Using GPAW 26.7.0 with PBE0@PBE, we search for the biaxial strain in the (100) plane at which the minimum direct gap of Si2GeN4 (Pm) equals 6.02 eV to within 0.02 eV. All structures had first been relaxed with PBE, and the calculations were then done on those structures. Keep in mind that runs are possible at -1.2, 0, +1.2 and +2.4 % and at no other settings.

The first run, at 0 %, gives 5.91 eV. That lies below the target. To see which direction helps, we add a run at +2.4 %, and obtain 5.57 eV. A straight line through the last two runs reaches the target at about -0.8 %. The nearest setting available is -1.2 %, which gives 6.02 eV. That lies close enough to the target of 6.02 eV, and the search is complete after three runs.

The following table gathers every run discussed so far, listed in the order in which they were performed.

```
strain (%)  minimum direct gap (eV)
0                              5.91
2.4                            5.57
-1.2                           6.02
```